## Screening of crystals that contain vanadium for a target band gap

It is to be found which of 13 crystals that contain vanadium reaches a band gap of 4.82 eV to within 0.20 eV. For this, HSEsol calculations in VASP are run on one candidate at a time. Prior to these calculations, all structures were relaxed with PBE+D3(BJ).

The table below lists the known mean atomic mass of each candidate.

```
candidate         mean atomic mass (u)
HfVTe4 (P2/m)                   123.31
VOF3 (P4_1)                      24.79
VCl2 (CdI2 type)                 40.61
VOF3 (Pnc2)                      24.79
ZrV2Se5S (P3m1)                  68.89
VAsBr (P3m1)                     68.59
VBiAs2Cl2 (Pm)                   80.11
V2O5 (P2_1/m)                    25.98
VOF3 (P-42_1m)                   24.79
TaVTe4 (P2/m)                   123.72
VBr2 (CdI2 type)                 70.25
VI2 (CdI2 type)                 101.58
VOF3 (P2_1/c)                    24.79
```

For crystals that contain vanadium, it is known from earlier results that a higher mean atomic mass mostly goes with a smaller band gap. Candidates are chosen with this in mind. A first calculation was made for HfVTe4, giving 0.00 eV. To bring the result up, a candidate with a lower mean atomic mass is needed. The next calculation is for VCl2, with a mean atomic mass of 40.61 u, and gives 3.67 eV. Since the result was too low, VOF3 (P4_1) was chosen next for its lower mean atomic mass of 24.79 u. A value of 4.95 eV was obtained. This is the crystal that was looked for, and no further candidates are examined. In total, three runs were required.